I searched for the biaxial strain in the (0001) plane at which the calculated phonon-limited hole mobility at 300 K normal to the strained plane of AlBAs2 (R3m) equals 197.10 cm²/(V s) within 0.80 cm²/(V s). All runs used PBEsol in Quantum ESPRESSO. The mobility also draws on other calculations: HSE06 bands from VASP, and GGA electron–phonon couplings from Quantum ESPRESSO. I could run the calculations only at the following settings: -2.25, -1.5, -0.75 and 0 %.

At −1.5 %, the first calculation yielded 188.88 cm²/(V s). The value was too low. Since one run alone does not indicate the direction, a second run followed at 0 %, giving 196.55 cm²/(V s). With this value inside the tolerance, I ended the search, having made two runs.